For Cs2HfI6 (Fm-3m), the pressure is adjusted until the calculated shortest interatomic distance lies within 0.007 Å of 2.850 Å. All runs use PBEsol in the unnamed code. The set of permitted settings is restricted to -1, 0, 0.9, 9, 15 and 30 GPa.

The search begins at 9 GPa, where the value obtained is 2.725 Å. Present result: too low. Relevant relation: pressure usually brings the atoms closer together. Next setting: 0.9 GPa. Result at 0.9 GPa: 2.816 Å. Assuming a straight line through the last two results, the target lies near −2.13 GPa. The run is made at the closest available setting, −1 GPa, and gives 2.845 Å. The result lies within the tolerance, so the search ends here.